Target uniaxial stress for Ag3Sb (Pmm2): search over strain along [001] under uniaxial stress

The aim is to find the strain along [001] under uniaxial stress at which the uniaxial stress of Ag3Sb (Pmm2) reaches -0.592 GPa, within 0.070 GPa. This is determined by calculations with r2SCAN in GPAW 26.7.0. Runs can be performed at -2, -1, +1 and +2 %, and at no other setting.

The search starts at +1 %, with a result of 0.395 GPa. It is known that more stretching needs more tensile stress. As the value was too high, the search moved to -2 %, and the result was -0.793 GPa. With the target between the results at -2 % and +1 %, -1 % is chosen next. The result is -0.441 GPa. The search ends without a match. The settings -2 % and -1 % are adjacent, and their results bracket the target of -0.592 GPa, yet both fall outside the tolerance. The closest result, -0.441 GPa, belongs to -1 %. A straight line between the two results meets the target at approximately -1.4 %.

The table below lists all runs described above, in the order in which they were made.

| strain (%) | uniaxial stress (GPa) |
|---|---|
| 1 | 0.395 |
| -2 | -0.793 |
| -1 | -0.441 |